This section follows a search through 11 crystals that contain arsenic for a maximum zone-centre phonon frequency without LO shift of 739.5 cm⁻¹, with a tolerance of 20.0 cm⁻¹, where each candidate was calculated in turn with PET-MAD-S 1.6 in UPET 0.3.1.

For each candidate, the bulk modulus is already known from previous calculations and is shown below.

| candidate | structure | bulk modulus (GPa) |
|---|---|---|
| In5SbAs2P2 | Imm2 | 56 |
| La2AsClF2 | P4mm | 75 |
| Lu4AsPSe3 | P-6m2 | 68 |
| Al4SbAsP2 | Pmm2 | 67 |
| Al3Ga3AsN5 | P3m1 | 158 |
| MgSnAsP | R3m | 52 |
| CuAsN2 | I-42d | 164 |
| AlB3AsP3 | P3m1 | 119 |
| Zn2Sn2SbAsP2 | P1 | 59 |
| Mg6As3P | R-3m | 55 |
| Al7AsP6 | Cm | 78 |

For crystals that contain arsenic, previous results indicate that the maximum zone-centre phonon frequency without LO shift is mostly higher when the bulk modulus is higher, and the search made use of this.

The search begins with Mg6As3P, which gives a maximum zone-centre phonon frequency without LO shift of 374.1 cm⁻¹.

As the result falls short of the target, AlB3AsP3, with a higher bulk modulus of 119 GPa, is calculated next and gives 749.2 cm⁻¹.

The value is close enough to 739.5 cm⁻¹ to identify this crystal as the one sought, after two runs.